We look for a minimum direct gap of 1.0 eV, within 0.1 eV, among 11 crystals that contain arsenic. Each candidate gets its own WC calculation in GPAW. Before these calculations, the structures had been relaxed with r2SCAN.

For guidance, here is the known mean atomic mass of each candidate:

```
candidate	mean atomic mass (u)
Al3AsPN (Imm2)	33.5
Al5Ga3As4P4 (Cm)	48.0
BeSiAs2 (I-42d)	46.7
Ga5AsP4 (Cm)	54.7
InAsO4 (P3_121)	42.3
Ga6As5P (Cm)	68.7
B3AsP2 (P3m1)	28.2
GaIn2AsP2 (Imm2)	72.7
Al2InAs3 (Imm2)	65.6
Al5AsP4 (Cm)	33.4
Al3InSb3As (Cm)	79.5
```

Among crystals that contain arsenic, those with a higher mean atomic mass mostly have a smaller minimum direct gap. We use this trend to choose the next candidate.

The first candidate is GaIn2AsP2. Its minimum direct gap comes out at 0.4 eV.

The value falls short. A lower mean atomic mass should help, so Al2InAs3 (65.6 u) is next. It gives 1.0 eV.

The result matches the target within the tolerance. The search ends with this crystal after two runs.